Using UPET 0.3.1 at the PET-OMAD-S level, we searched for the pressure giving Ag2Ge2O3 (R-3m) a density of 7.24 g/cm³, within 0.02 g/cm³. Calculations can only be run at the following settings: 0, 1.5, 3, 4.5 and 6 GPa.

The first run, at 0 GPa, gives 6.84 g/cm³.

The value so far is too low. Since pressure raises the density, the next run uses 3 GPa, which gives 7.08 g/cm³.

From the last two runs, a linear estimate gives roughly 5.0 GPa. The run at 4.5 GPa, the closest available, yields 7.18 g/cm³.

Drawing a straight line through the last two results suggests about 5.4 GPa. The nearest setting we can use is 6 GPa, giving 7.28 g/cm³.

No setting meets the tolerance. The target of 7.24 g/cm³ lies between the results for the neighbouring settings 4.5 GPa and 6 GPa, but neither is close enough. The closer is 6 GPa, at 7.28 g/cm³. A straight line between the two results reaches the target at about 5.4 GPa.

For reference, the table below gives every run in the order it was made.

```
pressure (GPa)  density (g/cm³)
0                          6.84
3                          7.08
4.5                        7.18
6                          7.28
```